Which of these 15 crystals that contain cobalt has a degree of spin polarisation near the Fermi level of 81 %, within 3 %? To answer that, the candidates were calculated one at a time with PBEsol in FLEUR. The table below gives the mean atomic mass of each candidate, which was known in advance.

```
candidate         mean atomic mass (u)
Co4N (Pm-3m)                     49.95
MnCoNi6 (P4/mmm)                 58.25
CoRhRu (P3m1)                    87.64
Fe2CoPd (P4/mmm)                 69.26
MnFe2Co (P4/mmm)                 56.39
MnCoSb4 (P2/m)                  100.15
Fe2CoNi (P4/mmm)                 57.33
Ta4CoRu (P4/mmm)                147.30
CoRh (WC type)                   80.92
CrCoSb4 (P2/m)                   99.66
Mn2FeCo (P4/mmm)                 56.16
FeCo (Cmm2)                      57.39
HfVCoSi2 (I-4m2)                 68.91
NbMnTlCo (F-43m)                102.79
CoNiRu (P3m1)                    72.90
```

For crystals that contain cobalt, earlier results suggest a trend: the mean atomic mass and the degree of spin polarisation near the Fermi level tend to move in opposite directions, so those with a higher mean atomic mass mostly have a lower degree of spin polarisation near the Fermi level. This guides which one to pick. For the first run I took MnCoSb4, and the result is 32 %. Too low, so the next choice is a crystal whose mean atomic mass is lower. That is Co4N, at 49.95 u, and it comes out at 82 %. This is close enough to the target of 81 %, so the search ends here, after two runs.